### Finding the biaxial strain in the (001) plane that gives NbWMo3 (Fmm2) a specified volume per atom

The task is to find the biaxial strain in the (001) plane at which the volume per atom of NbWMo3 (Fmm2) reaches 16.647 Å³, within 0.030 Å³. This is answered by calculations with revPBE in SIESTA 5.4.2. Calculations can be carried out only at the following settings: -1, 0, +1 and +2 %.

Starting at -1 %, the calculation gives 16.290 Å³. The result so far is too low, and since stretching a crystal usually gives it more volume, the setting 0 % is the appropriate next step. It gives 16.468 Å³. A linear estimate from the last two results places the target at about +1.0 %. The closest setting available, +1 %, gives 16.648 Å³. With 16.648 Å³ at +1 %, the target of 16.647 Å³ is met. In total, three runs were needed.